## Selecting from films that contain vanadium by maximum atomic spin moment

Using r2SCAN in the unnamed plane-wave code, candidates from 15 films that contain vanadium are calculated one after another until one has a maximum atomic spin moment of 1.956 μB, within 0.040 μB. Structures were relaxed beforehand with PBE.

For each candidate, the density of states near the Fermi level from earlier calculations is as follows.

| candidate | crystal structure | film | DOS within 0.2 eV of the Fermi level (states/eV per atom) |
|---|---|---|---|
| V2SeO3(100) | – | 9 Å, Se at the surface | 0.3 |
| TiV3O8(001) | Immm | 9.8 Å | 0.3 |
| TiVO4(010) | Cmmm | 13.1 Å | 0.3 |
| VW2MoSi8(100) | – | 9 Å, V at the surface | 0.4 |
| LiLaVO4(100) | P4/nmm | 3.8 Å | 0.2 |
| V2Ni5Mo3Si5(110) | – | 10 Å, V at the surface | 0.7 |
| Ta3V2N5(11-20) | – | 7 Å, V at the surface | 0.2 |
| V2SO3(100) | – | 9 Å, S at the surface | 0.3 |
| Zr2VCoH6(010) | Amm2 | 3.6 Å | 0.4 |
| VO2(001) | C2/m | 12.3 Å | 0.3 |
| ZrTi3VN5(110) | I4mm | 6.5 Å | 0.3 |
| Hf3V3Se4O8(110) | – | 7 Å, Se at the surface | 0.3 |
| VTeO(100) | Cmmm | 12.8 Å | 0.5 |
| VNi2Pd2Si2Ge(010) | – | 12 Å, V at the surface | 0.5 |
| Sc4V3In2N9(10-10) | – | 8 Å, In at the surface | 0.2 |

The choice is guided by earlier results for films that contain vanadium: where the density of states near the Fermi level is higher, the maximum atomic spin moment is mostly larger as well. First: LiLaVO4(100), with a maximum atomic spin moment of 0.744 μB. To bring the value up, V2Ni5Mo3Si5(110) follows, whose density of states near the Fermi level of 0.7 states/eV per atom is higher. Result: 1.929 μB. With this result the search is complete: this crystal meets 1.956 μB.